The goal is the share of N replaced by C that brings the lattice parameter b of Ta5NbN3 (Cm) to 9.3510 Å, within 0.0040 Å. We calculate with MACE-MPA-0 in MACE. The data set contains runs at 0, 33.3, 66.7 and 100 % only.

The search begins at 66.7 %, which gives 9.3583 Å.

The value lies above the target. A single run cannot tell the direction, so we try 0 % next and obtain 9.2923 Å.

The runs at 0 % and 66.7 % enclose the target. A run at 33.3 %, between the two, yields 9.3382 Å.

Between 33.3 % and 66.7 % the result passes the target of 9.3510 Å, but both values stay outside the tolerance and no further setting is available. The best result is 9.3583 Å, at 66.7 %. A straight line through the two results reaches the target at about 55 %.

The table below lists every run described above, in the order we made them.

```json
[
  {"share replaced (%)": 66.7, "b (Å)": 9.3583},
  {"share replaced (%)": 0, "b (Å)": 9.2923},
  {"share replaced (%)": 33.3, "b (Å)": 9.3382}
]
```